This search goes through 11 crystals that contain lanthanum looking for a volume per atom of 13.8 Å³ (tolerance 0.6 Å³). Each candidate is calculated on its own, using PBE in VASP.

Known mean atomic mass values for the candidates:

```
candidate	structure	mean atomic mass (u)
LaSc3	Fm-3m	68.4
LaZn3Ni8	I4_1/amd	67.0
LaTlO3	cubic perovskite	78.3
La4Al3FeO12	Im-3m	44.2
LaCo5	P6/mmm	72.3
La2CoNi	R3m	98.9
BaLa3P3S	P-6m2	84.9
La6Ni12Ag4Pd	Im-3m	90.2
LaMn2Si2	I4/mmm	61.0
LaZrGa2Pb2	Amm2	130.7
LaSbO4	Cmc2_1	54.1
```

The choice is guided by earlier results for crystals that contain lanthanum, where a higher mean atomic mass mostly came with a larger volume per atom.

First candidate: LaMn2Si2, with a volume per atom of 17.1 Å³. Too high, so we chose LaSbO4, with a lower mean atomic mass of 54.1 u. It gives 14.1 Å³. That settles it: this is the crystal we were looking for.